The task is to find, among 11 indium-doped crystals, a crystal with a change in volume per atom of 1.08 % give or take 0.10 %. We work through the candidates one by one, using PBE in VASP.

The table below gives the distance to the site's neighbours for each candidate, taken from earlier calculations.

```
candidate	crystal structure	defect	mean distance to neighbours (Å)
MgZn2CdO4	Pm	In-doped, cell of 32 atoms	2.131
Si2GeSnO8	Pmmm	In-doped, cell of 48 atoms	2.067
Si3Ge5Sn2	R3m	In-doped, cell of 30 atoms	2.646
Si2GeO6	C2	In-doped, cell of 36 atoms	2.029
Sn2TeS3	Ima2	In-doped, cell of 24 atoms	2.767
AlN	zinc blende	In-doped, cell of 54 atoms	2.109
Cd3Se2S	P-3m1	In-doped, cell of 24 atoms	2.844
Si4Ge3C	P-43m	In-doped, cell of 32 atoms	2.300
Ta	bcc	In-doped, cell of 32 atoms	2.945
Nb6SnPb	Pm-3	In-doped, cell of 32 atoms	2.989
YNbSi2O8	I-4	In-doped, cell of 24 atoms	2.105
```

We can use what earlier results tell us about indium-doped crystals. In these, the ones with a larger distance to the site's neighbours mostly have a smaller change in volume per atom, and this steers the search.

1. First up is In-doped MgZn2CdO4. Its change in volume per atom is 2.49 %.
2. The result is above the target. We therefore move to a larger distance to the site's neighbours and try In-doped Si4Ge3C (2.300 Å), which gives 1.97 %.
3. Drawing a straight line through the last two results, we expect the target near a distance to the site's neighbours of 2.589 Å. The closest remaining candidate is In-doped Si3Ge5Sn2, at 2.646 Å, which gives 1.69 %.
4. Too high. The next candidate should have a larger distance to the site's neighbours, so we pick In-doped Sn2TeS3, with 2.767 Å, and get -1.91 %.

Here the search stops. If we follow the rule that guided it and take the results so far into account, the wanted crystal should have a distance to the site's neighbours no lower than 2.646 Å and no higher than 2.767 Å. No untried candidate lies in that interval. Our closest result was for In-doped Si3Ge5Sn2, which gave 1.69 %.